Locating a desired value of volume per atom among crystals of 5 elements

The question is which of 11 crystals of 5 elements has a volume per atom of 10.15 Å³, within 0.50 Å³. The volume per atom is calculated with PBEsol in VASP, one candidate at a time. Each candidate's mean atomic mass, which is known in advance, appears in the following table.

| candidate | mean atomic mass (u) |
|---|---|
| MgZn2CdSe2S2 (P3m1) | 61 |
| ZrSi3GeSnN8 (R3m) | 34 |
| Mg2ZnCdSe2S2 (Cm) | 56 |
| ZnCdCu4Sn2S8 (C2) | 58 |
| BaSr2CaZr4O12 (Imm2) | 45 |
| Zr2Hf2TeSe3S4 (P1) | 86 |
| Sc3ZrHf4Si4Ge4 (Cm) | 84 |
| SrCaHfIrO6 (I-4) | 59 |
| KBaNbPbO6 (F-43m) | 57 |
| SiGeSnPbO8 (P2) | 46 |
| BaSrHfTiO6 (Pmm2) | 55 |

Among crystals of 5 elements, a higher mean atomic mass has in earlier results mostly gone with a larger volume per atom, which served as a guide in choosing the next candidate. The first candidate is MgZn2CdSe2S2, whose volume per atom comes out as 23.04 Å³. The value being too high, the search turns to BaSr2CaZr4O12, which has a lower mean atomic mass (45 u). Its calculated value is 14.27 Å³. Drawing a straight line through the last two points suggests a mean atomic mass of roughly 37 u, and ZrSi3GeSnN8, at 34 u, is the closest candidate left. Its value is 10.27 Å³. This crystal is therefore the one that was sought, and the search ended there.